For BaSnO3 (cubic perovskite), the biaxial strain in the (001) plane giving a density of 7.07 g/cm³, within 0.01 g/cm³, was sought. The runs used PBE+D3 in VASP 6.6.1. Runs were available for -0.5, 0, +0.5 and +1 %, and only for these.

A first run was made at 0 %. It gave 7.03 g/cm³. The value so far was too low. Because stretching a crystal usually lowers its density, the next run used −0.5 %, which gave 7.07 g/cm³. This was within the tolerance, and the search ended after two runs.